## Exercise: adjusting the pressure to set the Debye temperature of LiCu2Si (Heusler)

At what pressure does the Debye temperature of LiCu2Si (Heusler) reach 485 K, to within 4 K? We answer this with calculations using PBEsol in Quantum ESPRESSO. Calculations are possible at 0, 5, 10, 15 and 20 GPa, but not at any setting in between.

At 15 GPa, the first calculation gives 546 K. This lies above the target, and one point alone does not tell us which way to move. At 20 GPa we obtain 564 K. From a straight line through the two most recent points, the target lies near −1.9 GPa. At 0 GPa, the nearest available setting, the result is 483 K. The target of 485 K is met within the tolerance, and the search ends here.